How the pressure sets the density of Th5Sb3 (P6_3/mcm)

To find the pressure for which the density of Th5Sb3 (P6_3/mcm) equals 11.7 g/cm³ within 0.1 g/cm³, we run a series of PET-MAD-S 1.6 calculations in UPET. We can run calculations at 0, 2, 4 and 8 GPa, and at no other settings.

The first run, at 2 GPa, gives 10.7 g/cm³. So far the value is too low. Since pressure raises the density, the next run moves to the side that this points to, with 8 GPa, and gives 11.7 g/cm³. With the result inside the tolerance around the target of 11.7 g/cm³, the search is complete.